### Searching crystals of three elements for a given refractive index at 589 nm with excitons

Let's find a crystal among 13 crystals of three elements whose refractive index at 589 nm with excitons is 2.221, within 0.030. We run VASP with G0W0+BSE on one candidate at a time. Before any of this, the structures had already been relaxed with r2SCAN. To guide the choice we have the mean atomic mass for all candidates, as listed here.

| candidate | structure | mean atomic mass (u) |
|---|---|---|
| TiGe3O8 | P-4m2 | 32.81 |
| Hf2CN4 | P-3m1 | 60.72 |
| Ge4PbO9 | C2 | 45.84 |
| ZnSiO3 | R-3 | 28.29 |
| Ta3NbO10 | Cm | 56.84 |
| TiGeO4 | F-43m | 30.75 |
| Si3GeO8 | Pmmm | 23.74 |
| Ca2SeS | P-4m2 | 47.80 |
| MgTiO3 | R3c | 24.03 |
| BaZrO3 | I4/mcm | 55.31 |
| MgCN2 | R-3m | 16.08 |
| CaCdO2 | P4/nmm | 46.12 |
| Ca2ZnO3 | P-3m1 | 32.26 |

Earlier results give a useful rule for crystals of three elements: where the mean atomic mass is higher, the refractive index at 589 nm with excitons is mostly higher as well. We let this guide the choice.

1. The first candidate is Si3GeO8, which gives 1.782.
2. With the value below the target, Ge4PbO9 is tried next for its higher mean atomic mass of 45.84 u. The result is 2.046.
3. From the last two results, a straight line says we need a mean atomic mass of roughly 60.49 u. Among the remaining crystals, Hf2CN4 is nearest with 60.72 u. Its result is 2.537.
4. A straight line through the last two results puts the target at a mean atomic mass of about 51.14 u. Of the crystals left, Ca2SeS comes closest with 47.80 u, and it gives 2.119.
5. A straight line through the two latest results crosses the target at a mean atomic mass of about 50.95 u. So we pick BaZrO3, with 55.31 u, and get 2.225.

So this crystal is the one we wanted, and we are done.